Target: an estimated Vickers hardness of 5.6 GPa within 0.1 GPa. Candidates: 9 crystals of space group Pm that contain phosphorus. Calculations: MACE-MPA-0, MACE 0.3.16, one at a time. The volume per atom of each candidate is known from earlier calculations:

```
candidate     volume per atom (Å³)
Al3GaInAs2P3                  22.9
GaIn5SbAs4P                   29.2
Ga6SbAs2P3                    23.1
Ga4Sb2AsP                     25.7
AlGaSbP                       24.8
AlGa2InSb3P                   28.9
Ga3InSbAs2P                   26.0
Al2In2SbAs2P                  26.8
In6As4PN                      26.3
```

Among crystals of space group Pm that contain phosphorus, a larger volume per atom has mostly gone with a lower estimated Vickers hardness in earlier results. The choice of candidate follows this trend.

Starting with AlGaSbP, the estimated Vickers hardness comes out as 4.9 GPa. The result falls short of the target. Next: Ga6SbAs2P3, whose volume per atom is smaller (23.1 Å³). Result: 5.4 GPa. Too low. Next candidate, smaller in volume per atom: Al3GaInAs2P3 (22.9 Å³), with 5.6 GPa. This meets the target of 5.6 GPa, so the search ends with this crystal.